Matching a desired ionisation energy within a set of films with (11-20) faces

Which of 10 films with (11-20) faces has an ionisation energy of 5.952 eV, within 0.030 eV? To find out, we calculate the ionisation energy of one candidate after another with LDA in Quantum ESPRESSO. The table below gives the band gap of the candidates, as obtained in earlier calculations.

```
candidate,crystal structure,film,band gap (eV)
Ga4SbAsP2(11-20),–,"8 Å, As at the surface",0.884
MgCdTe2(11-20),P3m1,4.5 Å,2.537
GaInAsN(11-20),R3m,7.1 Å,0.211
LiNbO3(11-20),R3c,7.6 Å,2.693
Al3GaAsP3(11-20),R3m,9.7 Å,0.814
Zn2AsBr(11-20),R3m,4.1 Å,2.325
GaInAsP(11-20),R3m,6.1 Å,0.279
Hg3TeS2(11-20),P3m1,8.5 Å,0.590
GaAlN2(11-20),P3m1,9.4 Å,2.411
HgCdTe2(11-20),P3m1,6.8 Å,1.366
```

Earlier results for films with (11-20) faces show that those with a larger band gap mostly have a higher ionisation energy. This guides the choice of the next candidate. We start with Hg3TeS2(11-20), which gives 5.386 eV. This is too low, so a crystal with a larger band gap is next: HgCdTe2(11-20), whose band gap is 1.366 eV. It gives 5.450 eV. The result lies below the target. We therefore move to a larger band gap and calculate Zn2AsBr(11-20) (2.325 eV), which yields 5.944 eV. It matches the target of 5.952 eV within the tolerance, and the search stops after three runs.